# Tuning the volume per atom of CaClF (P4/nmm) by pressure

We determine the pressure at which the volume per atom of CaClF (P4/nmm) reaches 17.01 Å³, within 0.08 Å³, using PBE calculations in GPAW. Calculations are available only at 0, 2, 4 and 6 GPa.

The calculation at 0 GPa, the starting point, gives 17.70 Å³. It is known that pressure lowers the volume per atom. As the result was too high, the search moved to 2 GPa and obtained 17.06 Å³. The target of 17.01 Å³ is thus met within the tolerance, and the search stops here.